For WMoSe4 (single layer), we need the biaxial strain in its plane at which its electron affinity comes to 3.95 eV within 0.02 eV. We find it with PBEsol runs in VASP. The available settings are 0, +1, +2 and +3 %, and runs are limited to these.

We start at 0 % and obtain 3.70 eV. Because the first run already sat at one end of the range and came out too low, the search can only move to one side. With +1 %, the result is 3.81 eV. Next, a linear estimate: about +2.3 %. The nearest available setting is +2 %, and it gives 3.95 eV. That is close enough to the target of 3.95 eV, and the search stops here.